Selecting one of the crystals that contain barium by its effective hole mass

With PBE in VASP, 13 crystals that contain barium are calculated one at a time until an effective hole mass within 0.05 mₑ of 0.35 mₑ is found. The candidates and their band gap, as obtained in earlier calculations, are set out below.

```
candidate,band gap (eV)
BaCdSbF (P4/nmm),0.31
Ba3ZrTiSnO9 (Amm2),2.56
Ba2MgF6 (P-3m1),5.16
BaCaMg2O4 (P4/mmm),0.40
BaSc2Si2 (P4mm),0.60
Ba2NbSbO6 (Amm2),0.60
BaAl2SnO6 (R32),0.31
Ba2SeS3 (P1),1.16
BaSrMg4As4 (P-3m1),1.11
BaSrCl2F2 (Imma),5.68
BaZrAl2O6 (I-42m),3.01
BaTiSnPbO6 (Imm2),2.48
BaLa3As3S (P-6m2),0.81
```

Within crystals that contain barium, the band gap and the effective hole mass have so far tended to rise together, those with a larger band gap mostly having a larger effective hole mass. This informs the selection.

1. The first candidate is BaCaMg2O4, and its effective hole mass comes out at 0.95 mₑ.
2. Too high. Moving to a smaller band gap, the search takes BaCdSbF, whose band gap is 0.31 eV, and obtains 0.32 mₑ.

The crystal sought has thus been found, and the search is complete.